This section determines, by calculation with MACE-MPA-0 in MACE, the biaxial strain in the (001) plane that gives LuScTa2O8 (C2) a density of 8.50 g/cm³ to within 0.01 g/cm³. At settings other than -3, -2, -1 and 0 %, no runs could be done.

The search begins at 0 %, where the result is 8.41 g/cm³. The current result is too low, and stretching a crystal usually lowers its density. This fixes the side on which the next setting is chosen. At -1 % the calculation gives 8.50 g/cm³. Since this value satisfies the tolerance, the search terminates after two runs.